I sought the pressure at which the density of ScB2 (P6/mmm) reaches 3.90 g/cm³ within 0.01 g/cm³, using PBE calculations in GPAW. Calculations can be carried out only at the following settings: 0, 3, 6 and 12 GPa.

I began at 0 GPa and obtained 3.68 g/cm³. The value obtained so far was too low. Since pressure raises the density, I chose 3 GPa as the next setting, which gave 3.74 g/cm³.

A straight line through the last two runs reaches the target at about 11.0 GPa. The nearest available setting is 12 GPa, which gave 3.90 g/cm³. The result agrees with the target within the tolerance, and the search was complete after three runs.

For reference, I give every run in the following table, in the order in which it was performed.

```
pressure (GPa)  density (g/cm³)
0                          3.68
3                          3.74
12                         3.90
```